### Screening films with (001) faces for a target electron affinity

Target: an electron affinity of 4.725 eV, within 0.200 eV, among 12 films with (001) faces. Candidates are calculated one at a time with PW91 in VASP 6.6.1. Geometry relaxation was done separately, with PBE. The table below lists the band gap of every candidate, taken from earlier calculations.

| candidate | crystal structure | film | band gap (eV) |
|---|---|---|---|
| Na3HF2(001) | C2/m | 12.7 Å | 3.860 |
| HfO2(001) | I4_1/amd | 7.9 Å | 3.640 |
| TiO2(001) | rutile | 7.4 Å | 1.490 |
| SnS2(001) | Fd-3m | 7.9 Å | 0.987 |
| MgHf2O5(001) | Cmcm | 10.5 Å | 3.540 |
| GeO2(001) | P4_12_12 | 7.3 Å | 1.934 |
| OsS2(001) | Pa-3 | 11.3 Å | 0.377 |
| Ba2HfO4(001) | I4/mmm | 20.4 Å | 2.736 |
| ZrO2(001) | I4_1/amd | 8.1 Å | 3.258 |
| LuScO3(001) | C2/m | 11.7 Å | 3.938 |
| Al2O3(001) | C2/m | 22.0 Å | 2.820 |
| SiO2(001) | P4_12_12 | 7.1 Å | 3.476 |

Guide for the choice: in earlier results on films with (001) faces, those with a larger band gap mostly had a smaller electron affinity. LuScO3(001) is calculated first: 2.184 eV. The value is too low. Ba2HfO4(001), with a smaller band gap of 2.736 eV, comes next and gives 1.010 eV. Against the rule of thumb, Ba2HfO4(001) lies further from the target. So band gap does not decide alone. The search goes on. Because the value is too low, the search turns to OsS2(001), which has a smaller band gap (0.377 eV). The calculation gives 4.604 eV. This crystal satisfies the search for 4.725 eV. Total: three runs.